Here is how I searched 8 crystals that contain yttrium for a band gap of 0.898 eV, within 0.050 eV. The runs used PBEsol in Quantum ESPRESSO, one candidate at a time. Here is the formation energy of each candidate from earlier calculations.

| candidate | formation energy (eV/atom) |
|---|---|
| Y2Sc3N5 (Immm) | -1.971 |
| Y2AlCu3O6 (C2/m) | -2.259 |
| YAl2InN4 (P-42m) | -1.017 |
| YAlGa2As4 (Pm) | -0.403 |
| YScCu2 (Heusler) | -0.229 |
| Y3Al3Ga2N8 (Cm) | -1.057 |
| YZnAu (I4mm) | -0.543 |
| YNbPb2O6 (P4/mmm) | -2.193 |

The choice follows a trend seen for crystals that contain yttrium: where the formation energy is higher, the band gap is mostly smaller.

The first candidate was YZnAu. Its band gap came out at 0.000 eV. Too low. Next was Y3Al3Ga2N8, with a lower formation energy of -1.057 eV/atom. The result was 0.932 eV. That matches 0.898 eV within the tolerance. This is the one. It took two runs.